To locate the share of N replaced by P at which BN (Fmm2) attains a volume per atom of 14.491 Å³ within 0.400 Å³, we performed r2SCAN+rVV10 calculations in VASP at several settings. Within the present set of calculations, the setting can take only the values 0, 25, 50, 75 and 100 %, and values in between are not accessible.

Starting at 25 %, we obtain 10.786 Å³.
This value is too low, and since a single run does not show which way to go, a second run is made at 75 %. It gives 14.595 Å³.
Since this falls inside the tolerance, the search ends, after two runs in total.
From interpolation between the runs, a value of exactly 14.491 Å³ corresponds to a setting of about 73.6 %.